**Pressure required for a target lattice parameter a in Zr2HfTiO8 (P-42m)**

This memo describes a search for the pressure at which Zr2HfTiO8 (P-42m) has a lattice parameter a of 5.0349 Å, within 0.0040 Å. Each run is a calculation with PBE+U in VASP. Runs are possible at 0, 2.5, 5, 7.5 and 10 GPa and at no other setting.

The first run, at 7.5 GPa, gives 5.0497 Å.
The value so far is too high. Since pressure usually shortens the lattice parameters, the next run moves to 10 GPa, which gives 5.0325 Å.
That is within the accepted range of the target, so the search finishes here.